The target is a formation energy of −0.401 eV/atom, within 0.050 eV/atom. There are 11 crystals that contain indium to choose from. Each is calculated in turn with PBEsol in VASP. All candidates have a known mean atomic mass. The table gives these values.

```
candidate     structure  mean atomic mass (u)
Al3Ga2In3PN7         Cm                 43.37
Ga2InSbP2         I-4m2                 73.00
In2Ni2Au           P3m1                108.80
Sc4Al2GaInN8       P2/m                 33.15
CsRbInAgI6        F-43m                120.25
Ga3InSb4           P3m1                101.38
InBSbAs             R3m                 80.58
In2TeS4            I4/m                 69.35
InGe3H3O6           R3m                 33.21
GaIn2BiSb2         Imm2                125.31
GaIn2Cu3O6         C2/m                 48.83
```

Among crystals that contain indium, a higher mean atomic mass mostly goes with a higher formation energy. This follows from earlier results and guides the search.

For GaIn2BiSb2, the first candidate, the calculated formation energy is −0.016 eV/atom.

The value exceeds the target. Ga3InSb4, whose mean atomic mass is lower at 101.38 u, is calculated next. It gives −0.081 eV/atom.

Too high. A crystal with a lower mean atomic mass is next. InBSbAs has 80.58 u and gives 0.143 eV/atom.

The result for InBSbAs went the wrong way. The mean atomic mass is clearly not the only factor. The search goes on. Since the value is too high, we move to a lower mean atomic mass. The candidate is GaIn2Cu3O6 (48.83 u), which gives −1.239 eV/atom.

Joining the last two results by a straight line points to a mean atomic mass near 68.08 u. In2TeS4 is nearest among those left, with 69.35 u, and gives −0.386 eV/atom.

This crystal meets the target. The search took five runs.